## Finding the biaxial strain in the (0001) plane at which GeC (P3m1) reaches a target density

For GeC (P3m1), a density of 6.08 g/cm³ is wanted, within 0.02 g/cm³. The biaxial strain in the (0001) plane that gives it is found from GFN1-xTB calculations in tblite. Only the settings -4.5, -3, -1.5 and 0 % are available for runs.

A first run at 0 % gives 5.66 g/cm³. The present value is too low. The side to search is set by a known relation: stretching a crystal usually lowers its density. Accordingly -3 % is used. It yields 5.94 g/cm³. From a linear estimate, the target is expected near -4.5 %. So -4.5 % is used, as the closest setting. The result is 6.08 g/cm³. The target of 6.08 g/cm³ is therefore reached within the tolerance. The search stops here.